At what biaxial strain in the (001) plane does ZnGa2Se4 (I-4) reach a density of 5.15 g/cm³, within 0.01 g/cm³? I worked it out with PET-OMat-S+D3(BJ) calculations in UPET 0.3.1. The only settings I can do runs at are 0, +1, +2 and +3 %.

At 0 % the first calculation gives 5.20 g/cm³.

At this point the value is too high. Since stretching a crystal usually lowers its density, I moved to +1 %, which gave 5.14 g/cm³.

Since this is within the tolerance, I ended the search here.